Problem: which of 14 crystals of the Cu3Au type has an elastic constant C11 of 271.69 GPa, within 9.00 GPa? The elastic constant C11 is calculated with PBEsol in VASP 6.6.1, one candidate at a time.

Known volumes per atom of the candidates, from earlier calculations, are listed below.

```
candidate,volume per atom (Å³)
MnCu3,12.01
AgAu3,16.85
Co3Pt,11.71
LiIn3,22.46
Co3Pd,11.57
Ag3Sb,18.52
Mg3Pd,17.97
TiPd3,14.44
ZnPt3,14.54
InPd3,15.65
ZrNi3,12.63
GaRu3,13.57
Ti3Au,16.20
Cd3Ni,17.17
```

Among crystals of the Cu3Au type, a larger volume per atom has mostly gone with a lower elastic constant C11 in earlier results, so the search uses this as a guide.

The search begins with Mg3Pd, which gives 83.82 GPa.

To bring the value up, Co3Pt is taken next, since its volume per atom is smaller (11.71 Å³). The result is 321.70 GPa.

The straight line through the last two points meets the target at a volume per atom near 13.03 Å³. The candidate closest to this is ZrNi3 (12.63 Å³): 271.91 GPa.

Here the crystal meets the target of 271.69 GPa, and no further candidates need checking.